For Cd4TeSe2S (Pmm2), the question is which share of Cd replaced by Zn yields a Poisson's ratio of 0.284, within 0.003. The answer is sought through PET-MAD-S 1.6 calculations performed with UPET. Results can be obtained at 25, 50, 75 and 100 %. Intermediate or additional settings are not available.

Starting at 50 %, the value obtained is 0.322. This is too high. As a single run does not show which direction to take, a second run is made at 25 %. It gives 0.336.

Since the previous step was in the wrong direction, the search turns to 100 %. The result is 0.286. The value is sufficiently close to the target of 0.284, and the search is complete after three runs.